The target is a maximum zone-centre phonon frequency without LO shift of 255.71 cm⁻¹, with a tolerance of 6.00 cm⁻¹, and the candidates are 8 crystals of the CsCl type. Their maximum zone-centre phonon frequency without LO shift is calculated individually with PBEsol in Quantum ESPRESSO. Earlier calculations provide the volume per atom for all candidates. These values are collected below.

| candidate | volume per atom (Å³) |
|---|---|
| NaBr | 24.6 |
| YHg | 24.6 |
| CoGe | 11.9 |
| MnZn | 12.7 |
| MgCu | 15.0 |
| MgIn | 22.7 |
| VCr | 11.9 |
| NbMo | 16.3 |

Among crystals of the CsCl type, a larger volume per atom has mostly gone with a lower maximum zone-centre phonon frequency without LO shift in earlier results, and the choice is made accordingly.

1. Starting with MgCu, one obtains 246.43 cm⁻¹.
2. The result falls short of the target. The next candidate is therefore MnZn, whose volume per atom is smaller at 12.7 Å³. Its result is 252.81 cm⁻¹.

This is the crystal that was looked for, and the search stops here.